For NbC (rock salt), the biaxial strain in the (001) plane is sought at which the strain normal to the plane comes to 0.72 %, with a tolerance of 0.07 %. Each run is a revPBE calculation in Quantum ESPRESSO. Calculations are available only at -1.6, -0.8, +0.8 and +1.6 %.

A first calculation at +1.6 % yields -0.69 %. So far the value is too low. It is known that a crystal that is stretched in a plane usually gets thinner across it. The next run accordingly used -0.8 % and obtained 0.36 %.

A straight line through the previous two results crosses the target at about -1.62 %. Taking the nearest available setting, -1.6 %, yields 0.71 %. The value falls within the tolerance, which ends the search after three runs.